The strain along [001] under uniaxial stress at which the minimum direct gap of Sr2ZrSnO6 (I4/m) reaches 3.937 eV, within 0.009 eV, is sought. It is determined by calculations with LDA in SIESTA. No settings other than -1.6, -0.8, 0, +0.8 and +1.6 % are available for runs.

The initial run is carried out at 0 % and gives 4.013 eV.

The value is above the target, and the direction of change is not yet known, so +1.6 % is tried next. It gives 3.934 eV.

The target of 3.937 eV is thus reached within the tolerance, and the search ends here.